For Na2PtH4 (I4/mmm), we search for the biaxial strain in the (001) plane that brings the band gap to 2.060 eV, accepting any result within 0.008 eV. All runs use PBEsol in VASP. Runs are available at -1, 0, +1 and +2 % and at no other settings.

The search opens with a run at 0 %, which gives 2.037 eV. That is below the target. To learn which way to go we need a second point, and at +1 % the result is 2.079 eV. The target of 2.060 eV is bracketed by the results of the adjacent settings 0 % and +1 %, and neither result lies within the tolerance. This ends the search without a match. The best available is +1 %, with 2.079 eV, while a straight line between the two results gives about +0.5 % as the setting that would reach the target.